I look for the share of Se replaced by I at which the lattice parameter a of PbSe (rock salt) comes to 6.160 Å, within 0.009 Å, using rev-vdW-DF2 in Quantum ESPRESSO. I could only run the calculations at 0, 6.25, 12.5 and 25 %.

My first run is at 6.25 % and yields 6.203 Å.

That is too high, and from one run I cannot tell which way to go, so I make a second run at 0 %. It gives 6.164 Å. This result is within the tolerance, which ends the search after two runs.